## The mean nearest-neighbour distance of Rh (fcc) as a function of pressure

Using PET-OMat-S in UPET, I searched for the pressure that brings the mean nearest-neighbour distance of Rh (fcc) to 2.679 Å, within 0.002 Å. The settings are limited to 0, 4, 8 and 12 GPa, so any run has to use one of them.

At 0 GPa, the first run gave 2.708 Å. At this point the result was too high. It is known that pressure usually brings the atoms closer together, and that told me which side to search on. The next setting was 4 GPa, with a result of 2.694 Å.

Following a straight line through the last two runs leads to about 8.3 GPa. The nearest available setting, 8 GPa, gave 2.680 Å. Since this lies within the tolerance, no further runs were needed. The search took three runs in total.

I collect all the runs from this section in the following table, in the order in which they were made.

| pressure (GPa) | mean nearest-neighbour distance (Å) |
|---|---|
| 0 | 2.708 |
| 4 | 2.694 |
| 8 | 2.680 |